Task: find the biaxial strain in the (0001) plane at which the mean nearest-neighbour distance of ZrSe2 (CdI2 type) reaches 2.6754 Å, within 0.0009 Å. Each run calculates the mean nearest-neighbour distance with r2SCAN+D3(BJ) in GPAW. Only the settings -2.25, -1.5, -0.75 and 0 % are available for runs.

The first run, at −0.75 %, gives 2.6809 Å.

With the value too high, the search moves toward −2.25 % because stretching a crystal usually moves its atoms apart. That run gives 2.6694 Å.

From a straight line through the last two results, the target lies near −1.47 %. At −1.5 %, the closest available setting, the result is 2.6751 Å.

With this result inside the tolerance, the search for 2.6754 Å is complete.